Which share of Hg replaced by Zn yields the wanted band gap in MgCdHg2Te4 (Pmm2)

At what share of Hg replaced by Zn does the band gap of MgCdHg2Te4 (Pmm2) reach 1.3 eV, within 0.1 eV? Calculations with PBEsol in SIESTA answer this. The choice of setting is limited to 0, 25, 50, 75 and 100 %.

A first calculation at 75 % gives 1.0 eV. That is too low. One run does not show which way to go, so we try 100 %. This gives 1.3 eV. This is within the tolerance. The search ends.